**Which biaxial strain in the (110) plane gives Ni3Pt (Cu3Au type) the right maximum zone-centre phonon frequency without LO shift**

At which biaxial strain in the (110) plane does Ni3Pt (Cu3Au type) reach a maximum zone-centre phonon frequency without LO shift of 251.00 cm⁻¹, within 0.10 cm⁻¹? We answer that by running PET-OMat-S calculations in UPET 0.3.1. The runs are limited to -2, -1, 0, +1 and +2 %, with nothing in between.

Starting at +1 %, we get 251.25 cm⁻¹.
The value is above the target, but one run doesn't tell us which way to move. At +2 % we get 250.70 cm⁻¹.
Neither +1 % nor +2 % gets within the tolerance of the target, even though 251.00 cm⁻¹ falls between their results and there is no setting in between. Of the two, +1 % comes closest, at 251.25 cm⁻¹. Drawing a line between them, we'd expect to reach the target near +1.5 %.